**Films that contain antimony: matching a target surface energy**

The task is to find which of 13 films that contain antimony has a surface energy of 0.703 J/m², within 0.010 J/m². The surface energy is calculated for one candidate at a time, with PBE in VASP 6.6.1. The table below shows the mean nearest-neighbour distance for each candidate. These values come from earlier calculations.

| candidate | crystal structure | film | mean nearest-neighbour distance (Å) |
|---|---|---|---|
| NiAuSb2(11-20) | P-3m1 | 4.2 Å | 2.5434 |
| Al2In3Sb3As2(100) | Imm2 | 8.9 Å | 2.6568 |
| GaInSb2(11-20) | P3m1 | 6.8 Å | 2.7287 |
| CoSbS(001) | P2_13 | 5.8 Å | 2.2841 |
| AlGa2SbP2(100) | I-4m2 | 4.1 Å | 2.3641 |
| Al3Ga2Sb5(11-20) | R3m | 8.8 Å | 2.6830 |
| In3Sb2P(100) | I-4m2 | 9.1 Å | 2.7165 |
| CrSb(11-20) | NiAs type | 8.0 Å | 2.6944 |
| PtSb2(10-10) | P-3m1 | 3.5 Å | 2.6212 |
| InSb(010) | Pmmn | 15.2 Å | 2.9764 |
| Ga4SbAs2P(010) | Cm | 10.3 Å | 2.4493 |
| NiSbS(001) | P2_13 | 6.0 Å | 2.3538 |
| PdBiSb(010) | P-1 | 10.9 Å | 2.7669 |

Earlier results cover films that contain antimony. In them, a lower surface energy usually accompanies a larger mean nearest-neighbour distance. That trend guides which candidate comes next.

In3Sb2P(100) is calculated first. Its surface energy is 0.372 J/m².

The result is too low. Next comes AlGa2SbP2(100), with a smaller mean nearest-neighbour distance of 2.3641 Å. Its value is 0.489 J/m².

That is too low. The next candidate has a smaller mean nearest-neighbour distance. It is CoSbS(001), with a mean nearest-neighbour distance of 2.2841 Å. It gives 0.700 J/m².

That is the crystal looked for. No further candidates are needed.